We now ask at which strain along [001] under uniaxial stress the minimum direct gap of AlInSbP (Pmm2) reaches 0.950 eV, to within 0.005 eV, and we answer this with calculations using HSE06@PBE in GPAW. The geometries entering these calculations come from a prior relaxation with PBEsol. Here the choice is limited: a run can be performed at -3, -2, -1 and 0 %, and at no other setting.

The first run, at -2 %, gives 0.926 eV.

We are below the target and need a second point to see which way to go. At -3 % the calculation gives 0.953 eV.

The result therefore lies close enough to the target of 0.950 eV, and we stop after two runs.

If we interpolate between the runs, the value of exactly 0.950 eV corresponds to about -2.89 %.